We search 10 crystals that contain arsenic for a maximum zone-centre phonon frequency without LO shift of 563.9 cm⁻¹ within 30.0 cm⁻¹, computing one candidate at a time with PBE+D3(BJ) in Quantum ESPRESSO.

For each candidate we already know the mean nearest-neighbour distance from previous calculations, as the table shows.

| candidate | structure | mean nearest-neighbour distance (Å) |
|---|---|---|
| AlBAsN | P-6m2 | 1.8760 |
| BiAsTeSe2 | R3m | 2.8075 |
| LiAsNF | R3m | 1.8929 |
| GaBAsN | P-6m2 | 1.9020 |
| GePbAs2 | R3m | 2.5308 |
| LiAsO3 | R3m | 1.7171 |
| InBAsN | P-6m2 | 2.0111 |
| AgAsNF | R3m | 2.2288 |
| AlBAs2 | P-6m2 | 2.1935 |
| Cd2AsI | P3m1 | 2.6855 |

Past results for crystals that contain arsenic guide the search. In these crystals a larger mean nearest-neighbour distance mostly means a lower maximum zone-centre phonon frequency without LO shift.

You start with Cd2AsI, which gives 206.3 cm⁻¹. Since the value falls short of the target, AlBAs2 comes next, with a smaller mean nearest-neighbour distance of 2.1935 Å. It gives 568.1 cm⁻¹. That matches the target of 563.9 cm⁻¹, and the search ends after two runs.